# Search for the strain along [010] under uniaxial stress that sets the volume per atom of FeCoNiPt (Pmmm)

For FeCoNiPt (Pmmm), the strain along [010] under uniaxial stress is sought at which the volume per atom equals 11.586 Å³ to within 0.005 Å³. Each run uses LDA in SIESTA. Calculations are available only at -2, -1, 0, +1 and +2 %.

A first calculation at 0 % gives 11.558 Å³. Given that stretching a crystal usually gives it more volume and that the present value is too low, the next run uses +1 %. Its result is 11.584 Å³. This meets the target of 11.586 Å³ within the tolerance, and no further runs are needed.